Strain along [010] under uniaxial stress required for a target density in Si5GeN8 (Pm)

Search over strain along [010] under uniaxial stress for Si5GeN8 (Pm). Goal: density 3.625 g/cm³ ± 0.007 g/cm³. Each run uses PET-OMAD-S in UPET 0.3.1. The available settings are limited to -3, -1.5, 0, +1.5 and +3 %.

The search begins at 0 %, with a result of 3.575 g/cm³. Stretching a crystal usually lowers its density. With the value too low, the next run uses −3 % and gives 3.643 g/cm³. The results at −3 % and 0 % enclose the target, so −1.5 %, which lies between them, is tried next. Result: 3.609 g/cm³. The search ends without a match. Settings −3 % and −1.5 % are adjacent and bracket the target of 3.625 g/cm³. Neither result is within tolerance. Closest: −1.5 %, with 3.609 g/cm³. A straight line between them gives about −2.2 %.